One of 12 crystals of space group R32 is wanted with a volume per atom of 9.592 Å³, within 0.300 Å³. Candidates are calculated one at a time with SevenNet-0, using SevenNet 0.13.0.

Each candidate comes with a known mean atomic mass, collected in the table below.

\begin{tabular}{lr}
\hline
candidate & mean atomic mass (u) \\
\hline
SrSc2HfO6 & 45.20 \\
HfTi2PbO6 & 57.74 \\
NaLiNb2S6 & 40.81 \\
KLiNb2O6 & 32.78 \\
TiAlO3 & 24.57 \\
Al2GaInO6 & 33.45 \\
CsLiNb2O6 & 42.17 \\
RbLiNb2O6 & 37.42 \\
Zr3O & 72.42 \\
Ag3BO3 & 54.63 \\
Nb3V3Ga2 & 71.37 \\
NaLiNb2O6 & 31.17 \\
\hline
\end{tabular}

Earlier results for crystals of space group R32 offer a useful guide: among them, a higher mean atomic mass mostly goes with a larger volume per atom. That pattern shapes the choice of which candidate to try.

To start with, Zr3O is calculated and gives 18.285 Å³.

That is too high, so the next candidate should have a lower mean atomic mass: KLiNb2O6, with 32.78 u. It gives 12.585 Å³.

The value lies above the target. A lower mean atomic mass is needed, and TiAlO3, with 24.57 u, gives 9.713 Å³.

That is within the tolerance, so this crystal is the one the search was looking for, found after three runs.